Which of these 16 crystals that contain aluminium has a formation energy of −0.485 eV/atom, within 0.080 eV/atom? I answered this with PBEsol calculations in VASP 6.6.1, one candidate after another. Below is the mean nearest-neighbour distance of each candidate, taken from earlier calculations.

```
candidate	mean nearest-neighbour distance (Å)
KAlSe2 (C2/c)	2.63
Al3GaSb3P (Pm)	2.52
AlInB4N6 (P3m1)	1.63
MgAl2O4 (I4/mmm)	1.76
TaNb2Al2W3 (C2)	2.59
Al2Ga4P3N3 (C222)	2.05
Al2CoCu2 (Imm2)	2.45
Al3GaSb3As (Cm)	2.57
Al5Cu (Cmmm)	2.74
AlGa3Sb2P2 (P3m1)	2.46
Al4InN5 (R3m)	1.91
Al2Ga3InP3N3 (P31m)	2.07
Cr3Al2WC2 (P3m1)	2.14
Al3BiO6 (C2)	1.78
Al3In3Sb5N (Pm)	2.48
TaAl4W (P4/mmm)	2.70
```

Among crystals that contain aluminium, a larger mean nearest-neighbour distance has mostly gone with a higher formation energy in earlier results, so I let that guide which candidate to try.

I start with Al5Cu, which gives −0.034 eV/atom. Too high, so I move to a smaller mean nearest-neighbour distance and pick Al3GaSb3P (2.52 Å). The result is −0.166 eV/atom. The last two results define a straight line that reaches the target at a mean nearest-neighbour distance of about 1.99 Å. Of the candidates not yet calculated, Al2Ga4P3N3 (2.05 Å) is closest, and its result is −0.519 eV/atom. So this is the one, found after three runs.